I searched for the thickness of a film with (11-20) faces that gives GaAgBrN (R3m) an electron affinity of 5.46 eV, accepting a deviation of 0.03 eV. All runs used PBEsol with VASP. Calculations can only be run at the following settings: 5, 6.6, 8.3 and 10 Å.

At 5 Å, the calculation gives 4.84 eV.

With the first run at the end of the available range giving a value that is too low, all remaining settings lie on one side of it. Of these, 8.3 Å is tried next and gives 5.46 eV.

With the result inside the tolerance, the search stops at this point.